Searching among crystals that contain bismuth for a given volume per atom

This search looked for a crystal among 11 crystals that contain bismuth with a volume per atom of 27.4 Å³, within 0.9 Å³. The volume per atom was computed one candidate at a time, with PET-MAD-S 1.6 in UPET. The table below gives the mean atomic mass of every candidate, which was known before the search.

```
candidate    structure  mean atomic mass (u)
RbZnBi          P4/nmm                   120
AlBiO3             R3c                    57
Li2Co3BiO8        R-3m                    38
AlGa3BiSb3        Pmm2                   101
Ca2Bi           I4/mmm                    96
InCu3AgBi        P-6m2                   104
AuPdSn6Bi2          P2                   143
LiBiO3          P2_1/c                    53
Ag3Bi2SbSe6      P-3m1                   111
AlTlBi2         P4/mmm                   162
AuSn2Bi          P-3m1                   161
```

Earlier results for crystals that contain bismuth showed that those with a higher mean atomic mass mostly had a larger volume per atom, and this was used to guide the choice of candidates.

For the first candidate, AlTlBi2, the volume per atom was 28.5 Å³. To bring the value down, a candidate with a lower mean atomic mass was needed. The choice was AuSn2Bi, at 161 u, and its result was 27.5 Å³. This was the crystal that was being looked for, so the search ended.